### Searching crystals of space group Cm that contain phosphorus for a given band gap

Which of 11 crystals of space group Cm that contain phosphorus has a band gap of 1.12 eV, within 0.09 eV? The band gap was calculated for one candidate at a time with WC in GPAW 26.7.0. Structural relaxation was carried out beforehand with PBEsol, and the resulting structures were used without further change. The table below lists the mean atomic mass of each candidate, which is already known.

```
candidate,mean atomic mass (u)
Ca2Si2P3Br3,46.90
Al2Ga3AsP4,46.20
GaPN2O,28.94
Al3SbAsP,51.43
Al4GaInP6,39.86
In3SbAsP,95.35
Al4GaP5,33.25
InPN2O,37.96
Ca2Si2As2PBr3,55.69
Al3In5AsP7,59.17
Ga3SbAsP,72.80
```

Among crystals of space group Cm that contain phosphorus, a higher mean atomic mass has in earlier results mostly gone together with a smaller band gap, and the search makes use of this. A first calculation on Ga3SbAsP yields 0.36 eV. The value lies below the target. Al3In5AsP7, whose mean atomic mass is lower at 59.17 u, is therefore calculated next and gives 1.15 eV. This is the crystal that was looked for, and the search concludes after two runs.